Which of 11 crystals that contain tungsten has a density of 8.463 g/cm³, within 0.500 g/cm³, is determined by calculating the density for one candidate at a time with vdW-DF-cx in SIESTA.

The table below lists the known mean atomic mass of each candidate.

```
candidate        mean atomic mass (u)
WMoS4 (C2/m)                     68.0
Ta2Co9W (R3m)                    89.7
Ag3W (Fm-3m)                    126.9
TaWGe (P3m1)                    145.8
AgW3 (Fm-3m)                    164.8
WMo3S8 (Cm)                      60.7
WSe3 (P6/mmm)                   105.2
WMoS6 (Amm2)                     59.0
CrWSe2S2 (P3m1)                  76.3
CoW6Mo (P-6m2)                  157.2
WS2 (P6_3/mmc)                   82.7
```

Earlier results for crystals that contain tungsten show that those with a higher mean atomic mass mostly have a higher density. For crystals that contain tungsten, this is used to guide the choice.

The density of AgW3, taken first, comes out as 16.953 g/cm³.

A lower mean atomic mass is sought because the last value is too high. The candidate Ta2Co9W (89.7 u) is taken and gives 12.930 g/cm³.

With the result too high, WMoS6 is calculated next, as its mean atomic mass of 59.0 u is lower. The value obtained is 4.816 g/cm³.

By linear estimate, the target corresponds to a mean atomic mass of about 72.8 u. The next candidate is therefore CrWSe2S2, whose mean atomic mass is 76.3 u. It gives 6.957 g/cm³.

A straight line through the last two results puts the target at a mean atomic mass of about 88.5 u. Of the remaining candidates, WS2 comes nearest (82.7 u) and gives 7.771 g/cm³.

For the target of 8.463 g/cm³, the mean atomic mass of the wanted crystal is placed between 82.7 u and 89.7 u by the results so far and the search rule. No remaining candidate was found in this range. Of the five runs made, the closest result was given by WS2, at 7.771 g/cm³.